At which pressure does AlBN2 (P3m1) have a maximum zone-centre phonon frequency without LO shift of 1033.6 cm⁻¹? A deviation of up to 1.0 cm⁻¹ is accepted. The search uses PBEsol calculations run in Quantum ESPRESSO. The set of accessible settings is limited to 0, 2, 4 and 8 GPa.

The search starts at 0 GPa. The result is 1019.8 cm⁻¹. Step one took the extreme setting. The value came out too low. This leaves settings on a single side. 2 GPa is chosen next. The result is 1026.9 cm⁻¹. Drawing a straight line through the last two runs puts the target at about 3.9 GPa. The run is made at 4 GPa, as close as possible. It gives 1033.8 cm⁻¹. The condition is fulfilled. No further runs are needed.

Every run described above appears in the next table. The order matches the order of the calculations.

```
pressure (GPa),"max. phonon at Γ, no LO shift (cm⁻¹)"
0,1019.8
2,1026.9
4,1033.8
```